The question was which of these 12 films that contain silicon has an ionisation energy of 4.6 eV, give or take 0.2 eV. I ran the candidates one by one with r2SCAN in VASP. Here is the band gap of each candidate from earlier calculations.

```
candidate         crystal structure                               film  band gap (eV)
TiSiC2(11-20)                  P3m1                              4.9 Å            0.6
SiGe2(001)                     C2/c                   12.9 Å, H-capped            1.1
ZnSiN2(11-20)                  P3m1                              7.6 Å            1.4
Si2Ge2Cl(0001)                    –  13 Å, H-capped, Cl at the surface            0.7
Si3GeSn2(100)                  Imm2                    8.2 Å, H-capped            0.8
SiGeSn2(11-20)                 P3m1                    6.3 Å, H-capped            1.9
SnSiO4(110)                  C222_1                             15.3 Å            3.3
CdAg2SiTe4(100)               I-42m                             12.5 Å            1.0
ThSiO4(110)                I4_1/amd                              7.6 Å            4.6
Cs2SiF6(110)                  Fm-3m                              6.3 Å            7.4
SiO2(101)                  P4_12_12                             12.3 Å            6.4
Si2GeSnC2(11-20)               P3m1                              3.5 Å            1.1
```

The choice follows a trend seen for films that contain silicon: where the band gap is larger, the ionisation energy is mostly higher too. SnSiO4(110) came first, with a result of 8.7 eV. The result was above the target. So I went to a smaller band gap and chose TiSiC2(11-20) (0.6 eV). That gave 4.3 eV. From the last two results, a linear estimate suggests a band gap of about 0.8 eV. So I ran Si3GeSn2(100), whose band gap of 0.8 eV is closest. That gave 4.5 eV. This one fits, so I stopped here.